The aim was a maximum zone-centre phonon frequency without LO shift of 294.56 cm⁻¹ for SrFe2As2 (I4/mmm), within 1.00 cm⁻¹, by varying the biaxial strain in the (001) plane. Calculations used rev-vdW-DF2 in CP2K 2026.2. Only 0, +1, +2 and +3 % are available as settings for the runs.

Starting at 0 %, we obtain 315.14 cm⁻¹. Since the first run used an extreme setting and came out too high, the search could only continue in one direction. +1 % was next and gave 306.60 cm⁻¹.

From a straight line through the last two results, the target lies at about +2.4 %. At +2 %, the closest setting, the value is 300.93 cm⁻¹. A straight line through the last two runs reaches the target at about +3.1 %. The nearest available setting is +3 %, which gives 293.94 cm⁻¹. This lies within the tolerance, which ends the search after four runs.